Finding the biaxial strain in the (0001) plane at which In2AsN (P3m1) reaches a target mean nearest-neighbour distance

To locate the biaxial strain in the (0001) plane at which In2AsN (P3m1) attains a mean nearest-neighbour distance of 2.3217 Å within 0.0006 Å, we performed PBE+D3 calculations in CP2K at several settings. Within the present set of calculations, the setting can take only the values -1, -0.5, 0, +0.5 and +1 %, and values in between are not accessible.

Starting at -0.5 %, we obtain 2.3155 Å. As the current result is too low and stretching a crystal usually moves its atoms apart, the search continues on the side this indicates, with 0 %. That run gives 2.3188 Å.

The linear estimate from the last two runs places the target at roughly +0.44 %, so the next run is made at +0.5 %, the nearest setting available. It gives 2.3220 Å. The result therefore agrees with the target of 2.3217 Å within the tolerance, and no further runs are needed.